Calculations with PBE in FLEUR MaX-R8.1 are used to identify which of 11 crystals of three elements reaches a band gap of 0.68 eV, within 0.10 eV, by taking the candidates one at a time.

For each candidate, the mean atomic mass is known in advance, as shown in the following table.

```
candidate         mean atomic mass (u)
LaAgO2 (R-3m)                       70
HfTiC2 (Cmmm)                       63
Ca2SbF (R-3m)                       55
Ta2Ag3W3 (R-3m)                    155
Sr3PbO (Pm-3m)                      97
InPt5P (P4/mmm)                    160
NaNbO3 (R-3)                        33
YZnIn (Imma)                        90
ZrHf3O8 (P4/mmm)                    63
ZnPb2O3 (Immm)                      88
Zn4Te3S (P-43m)                     85
```

Since earlier results for crystals of three elements show that a higher mean atomic mass mostly goes with a smaller band gap, the mean atomic mass of each candidate serves as a guide in choosing which one to try. The first candidate is InPt5P, and its band gap comes out as 0.00 eV. Since the value lies below the target, we turn to a crystal with a lower mean atomic mass, namely Ta2Ag3W3 with 155 u, and obtain 0.00 eV. That result is too low, so a crystal with a lower mean atomic mass comes next: Sr3PbO, whose mean atomic mass is 97 u. It gives 0.00 eV. Being below the target, the result points toward a lower mean atomic mass, so we calculate Zn4Te3S (85 u) and find 0.96 eV. From the last two points, a straight line reaches the target at a mean atomic mass of about 88 u. We therefore calculate ZnPb2O3, whose mean atomic mass of 88 u is closest, and obtain 0.71 eV. This crystal is therefore the one the search was looking for.